At which biaxial strain in the (100) plane does the volume per atom of HfWO5 (Pm) reach 13.0 Å³, within 0.1 Å³? Calculations with PBEsol in VASP 6.6.1 are used to find out. No setting other than -3, -1.5, 0, +1.5 and +3 % is available for a run.

A first calculation at 0 % yields 13.6 Å³.

So far the result is too high. It is known that stretching a crystal usually gives it more volume. The search therefore moves to -3 %, which gives 13.0 Å³.

The search ends here, after two runs. The result is within the tolerance.